Our target is a lattice parameter a of 6.084 Å for MgSe (zinc blende), within 0.010 Å, and the setting to vary is the share of Mg replaced by Cd. Each run is an r2SCAN calculation in VASP. Only certain settings are open to the calculations here, namely 0, 25, 50, 75 and 100 %.

The opening run is made at 25 % and returns 5.987 Å.

The result lies below the target. To learn which way to move, we need a second point, so the next run is at 0 %. It comes out at 5.939 Å.

Drawing a straight line through the two most recent results puts the target near 76 %. We run at 75 %, the closest setting on offer, and get 6.087 Å.

Close enough to the target of 6.084 Å, that result ends the search.